### Lattice parameter a of GeTe (single layer) as a function of share of Te replaced by Se

The aim is to find the share of Te replaced by Se for which GeTe (single layer) has a lattice parameter a of 4.005 Å, with a tolerance of 0.010 Å. Each run is a calculation with PET-OMAD-S in UPET 0.3.1. Results can be looked up for the settings 0, 37.5, 50, 75 and 100 %, but not for any intermediate setting.

The first run, at 100 %, gives 3.885 Å. With the first run at the edge of the range and its value too low, there is just one direction left. We continue with 50 % and obtain 4.005 Å. With this result the target of 4.005 Å is met, and the search ends.